Of 11 crystals that contain zirconium, I want the one whose band gap is 2.2 eV, within 0.2 eV. Calculations with PBE in CP2K 2026.2 are done for one candidate at a time. All structures had first been relaxed using PBEsol.

The following table gives the known mean atomic mass for every candidate.

```
candidate	mean atomic mass (u)
ZrPtSi4 (Amm2)	66.4
Zr4VC5 (R-3m)	47.6
Zr3GeO8 (Cmmm)	39.5
ZrO2 (I4/m)	41.1
ZrHfTi2Pb4O12 (I4mm)	69.3
ZrSi3O8 (Pm)	25.3
SrZrTiPbO6 (Pmm2)	53.0
ZrNbC2 (P4/nmm)	52.0
ZrHfTi2Se8 (Pm)	83.1
ZrMo2Si2 (I4/mmm)	67.9
Zr3HfO8 (Pm-3m)	48.3
```

For crystals that contain zirconium, those whose mean atomic mass is higher have mostly had a band gap that is smaller, according to earlier results. That guides which candidate comes next.

1. ZrMo2Si2 is calculated first and gives 0.0 eV.
2. The result is below the target. I turn to a crystal with a lower mean atomic mass, Zr3HfO8 (48.3 u), which gives 3.5 eV.
3. The last two results, on a straight line, call for a mean atomic mass near 55.6 u. SrZrTiPbO6 comes closest with 53.0 u and gives 2.3 eV.

That matches the target of 2.2 eV, and the search stops after three runs.